The question addressed here is what strain along [100] under uniaxial stress gives Ta4VC5 (I4/mmm) a density of 12.93 g/cm³, within 0.01 g/cm³. It is answered by a sequence of PET-OMAD-S calculations in UPET 0.3.1. Calculations are available only at the following settings: 0, +1, +2 and +3 %.

A first calculation at 0 % returns 13.08 g/cm³.

So far the result is too high. It is known that stretching a crystal usually lowers its density. The search therefore moves to +2 %, which yields 12.98 g/cm³.

A linear estimate based on the last two results places the target near +3.0 %. The closest setting that can be used is +3 %, and it yields 12.93 g/cm³.

The result is within the tolerance, so no further run is needed. In total, three runs were made.